### Target volume per atom in crystals of space group P6/mmm that contain germanium

Task: find which of 8 crystals of space group P6/mmm that contain germanium has a volume per atom of 20.373 Å³, within 0.400 Å³. Volume per atom calculated one candidate at a time with LDA in VASP 6.6.1.

Listed below: candidates and mean atomic mass (known beforehand).

```
candidate  mean atomic mass (u)
YGe2                       78.1
TiCo6Ge6                   64.4
SrGe2                      77.6
TaCo6Ge6                   74.6
LaRu3Ge2                   97.9
ZrCo6Ge6                   67.7
LaGe2                      94.7
EuGe2                      99.1
```

Guide for the search: in earlier results for crystals of space group P6/mmm that contain germanium, volume per atom mostly rises with mean atomic mass, a higher mean atomic mass going with a larger volume per atom.

First candidate: LaGe2. Volume per atom: 22.678 Å³. Above target, so lower mean atomic mass next: YGe2, mean atomic mass 78.1 u, gives 20.369 Å³. This is the crystal sought. Search closed.